We search 15 crystals that contain osmium for one with a formation energy of −1.695 eV/atom to within 0.100 eV/atom, running PBE+U calculations in VASP one candidate at a time. From earlier calculations we already know the volume per atom of each candidate:

\begin{tabular}{lrr}
\hline
candidate & structure & volume per atom (Å³) \\
\hline
CrOsO5 & C2/c & 16.0 \\
Gd6Al16Os7 & Fm-3m & 17.7 \\
EuOs12C6 & R-3m & 12.8 \\
La4Fe2Os4O19 & I222 & 12.9 \\
NbCo2OsO7 & Cc & 13.2 \\
Gd2OsSi3 & P6\_3/mmc & 19.7 \\
MnOs2As4O14 & P-1 & 13.3 \\
Li3Gd2Os & P6\_3/mmc & 19.9 \\
Eu2Al2Ga6Os & P4/mmm & 20.2 \\
Sr2NiOsO6 & I4/m & 12.6 \\
Sr4VOsO8 & Cmmm & 14.0 \\
Eu2Os12As7 & P-6 & 16.4 \\
Gd10Zn4Ru3Os3 & R3 & 22.8 \\
Y2CoOsO7 & Imma & 12.1 \\
Mg2MnOsO6 & P2\_1/c & 10.6 \\
\hline
\end{tabular}

Earlier results for crystals that contain osmium show that those with a larger volume per atom mostly have a higher formation energy. We use this to guide the choice.

For Sr2NiOsO6, the first candidate, we obtain −2.241 eV/atom.

The value falls short, so we look for a larger volume per atom. MnOs2As4O14 has 13.3 Å³ and gives −1.485 eV/atom.

Too high. We move to La4Fe2Os4O19, whose volume per atom is smaller at 12.9 Å³, and get −2.379 eV/atom.

With the result below the target, the next choice is NbCo2OsO7, which has a larger volume per atom of 13.2 Å³. Its result is −1.753 eV/atom.

This is close enough, so the search ends with this crystal after four runs.